The question for HfSiO4 (P-6m2) is which biaxial strain in the (0001) plane puts its volume per atom at 22.4 Å³, allowing 0.1 Å³ either way. We find out with PBEsol calculations in VASP 6.6.1. Calculations were possible only at -4.5, -3, -1.5 and 0 %.

Our first run is at 0 %, and it comes out at 22.9 Å³. The value so far is too high. Since stretching a crystal usually gives it more volume, the next setting should lie on the side that corrects this, so we try -3 %, which gives 22.4 Å³. That is close enough to the target of 22.4 Å³, and the search stops after two runs.